A search over biaxial strain in the (0001) plane for the wanted in-plane stress of Ge3N4 (P31c)

Take Ge3N4 (P31c). We change its biaxial strain in the (0001) plane until the in-plane stress is 7.22 GPa, within 0.70 GPa. The calculations are PBEsol, done in VASP 6.6.1. The catch is that runs exist for -2, -1, +1 and +2 % and for nothing in between.

First try: -2 %. That gives -7.06 GPa.
Right now we are too low. From physics, more stretching needs more tensile stress. So the next run should use -1 %. That run gives -3.49 GPa.
Draw a straight line through the last two runs. It hits the target at about +2.0 %. The nearest setting we can use is +2 %, and it gives 6.96 GPa.
That is close enough to the target. The search took three runs.